### Looking for a target elastic constant C11 among crystals of space group R-3m

We are looking for a crystal among 12 crystals of space group R-3m with an elastic constant C11 of 90.89 GPa, give or take 10.00 GPa. Each candidate is calculated in turn with PET-OMat-S in UPET 0.3.1. We start from the mean nearest-neighbour distance of the candidates, which earlier calculations have already provided.

| candidate | mean nearest-neighbour distance (Å) |
|---|---|
| CrAgSe2 | 2.6548 |
| Pb5Se3S2 | 3.0581 |
| Ge5Te3Se2 | 2.9215 |
| ZnFe2Co4Si | 2.4092 |
| Y2CN | 2.4820 |
| ScTlTe2 | 3.0890 |
| ZrNiSi4 | 2.3996 |
| AlCoCu2 | 2.5547 |
| Pb7Se3S4 | 3.0367 |
| Ti4TaC5 | 2.1777 |
| Al2In2CoAu | 2.5511 |
| CoNi6Pd | 2.3985 |

Among crystals of space group R-3m, a larger mean nearest-neighbour distance has mostly gone together with a lower elastic constant C11 in earlier results, which helps guide the choice here.

First up is Pb7Se3S4, with an elastic constant C11 of 79.59 GPa. Too low, so the next candidate should have a smaller mean nearest-neighbour distance. We take Ge5Te3Se2 (2.9215 Å) and get 84.10 GPa. So this crystal matches within the tolerance, and the search stops here.